The question is which of 10 crystals that contain aluminium reaches a formation energy of -0.432 eV/atom, give or take 0.040 eV/atom. Each candidate gets its own AM05 calculation in SIESTA.

The table below collects the volume per atom of the candidates, as found in earlier calculations.

```
candidate,structure,volume per atom (Å³)
AlWN2,P3m1,11.0
AlGa3As3N,Cm,19.7
Al3As2P,P3m1,22.4
LiAl2AgTe4,I-4,30.4
YAlN2,P4/mmm,12.0
Al2GaInN4,P-4m2,11.9
Al2CuRh,Heusler,13.2
AlMoN2,P3m1,11.1
ScAlO3,C2/m,11.2
Y2Al3N5,R-3m,10.7
```

Here's a helpful pattern: among crystals that contain aluminium, the volume per atom and the formation energy tend to rise together. A larger volume per atom mostly means a higher formation energy.

Our first calculation is for AlWN2, and it gives -0.756 eV/atom. Since the result is below the target, we pick Al2CuRh with its larger volume per atom of 13.2 Å³. That gives -0.625 eV/atom. This is too low. A crystal with a larger volume per atom is next. This is Al3As2P, with a volume per atom of 22.4 Å³. It gives -0.452 eV/atom. So this is the crystal we were looking for.